**Which biaxial strain in the (0001) plane gives Al4C3 (R-3m) the wanted isotopically pure lattice thermal conductivity at 300 K**

The goal is the biaxial strain in the (0001) plane that brings the isotopically pure lattice thermal conductivity at 300 K of Al4C3 (R-3m) to 25.6 W/(m K), with a tolerance of 0.5 W/(m K). The runs use PBEsol in VASP. For this question, the workflow performs runs at -2.4, -1.6, -0.8 and 0 % and at no intermediate setting.

We start at −1.6 % and obtain 31.6 W/(m K). The value lies above the target. A single run gives no direction, so we try −2.4 % next and obtain 34.8 W/(m K). A linear estimate from the last two runs puts the target near −0.10 %. We run at 0 %, the closest available setting, and obtain 25.5 W/(m K). The result matches the target of 25.6 W/(m K) within the tolerance, and the search stops after three runs.